Poisson's ratio of SiC (Imm2) as a function of strain along [010] under uniaxial stress

This search varies the strain along [010] under uniaxial stress for SiC (Imm2). The target is a Poisson's ratio of 0.2106, give or take 0.0010. The calculations use PBEsol in Quantum ESPRESSO. Runs are possible only at -1.5, -0.75, 0, +0.75 and +1.5 %.

At 0 %, the first run yields 0.2200. This lies above the target. A second run at +1.5 % should show which way to go. It yields 0.2101. The tolerance is met, so the search ends. It took two runs in total.